### Minimum direct gap of KAgIBr (R3m) as a function of pressure

For KAgIBr (R3m), the pressure is sought at which the minimum direct gap equals 2.267 eV to within 0.004 eV. The runs are done with PBE in GPAW 26.7.0. Runs are available only at 0, 0.5, 1 and 1.5 GPa.

A first calculation at 0 GPa yields 2.209 eV. The starting setting lay at the limit of the range, and its value was below the target. All remaining candidates lay on one side of it. 0.5 GPa was tried next and gave 2.241 eV. A linear estimate points to roughly 0.91 GPa, so the next run is at the nearest setting, 1 GPa. It gives 2.270 eV. The value is close enough to the target, so no further run is needed. The search took three runs.